This section asks which of 10 crystals that contain zirconium reaches a mean nearest-neighbour distance of 2.23 Å, to within 0.04 Å. Candidates are calculated one by one with PET-MAD-S 1.6 in UPET.

Each candidate's mean atomic mass is already available. The values are given below.

| candidate | mean atomic mass (u) |
|---|---|
| ZrTi (WC type) | 69.55 |
| ZrTiN2 (P4/mmm) | 41.78 |
| ZrTa2N3 (C2/m) | 82.52 |
| Zr2Ag (I4/mmm) | 96.77 |
| ZrCdCu2Te4 (Aem2) | 105.14 |
| ZrTiO4 (P-4m2) | 33.85 |
| Zr2AlC (P6_3/mmc) | 55.36 |
| ZrSi4C5 (P3m1) | 26.36 |
| ZrOs2 (P6_3/mmc) | 157.23 |
| ZrHf2SnS8 (C2/m) | 68.62 |

For crystals that contain zirconium, earlier results link mean atomic mass and mean nearest-neighbour distance. Those with a higher mean atomic mass mostly have a larger mean nearest-neighbour distance. This relation guides the choice.

1. Zr2AlC is calculated first. The result is 2.49 Å.
2. Since the result is too high, ZrSi4C5 is chosen next for its lower mean atomic mass of 26.36 u. It yields 1.92 Å.
3. A straight line through the last two points indicates a mean atomic mass of about 42.13 u, and ZrTiN2, whose mean atomic mass of 41.78 u is the nearest among the rest, returns 2.22 Å.

The target was 2.23 Å, and this result lies within the tolerance. This crystal is therefore the one that was sought.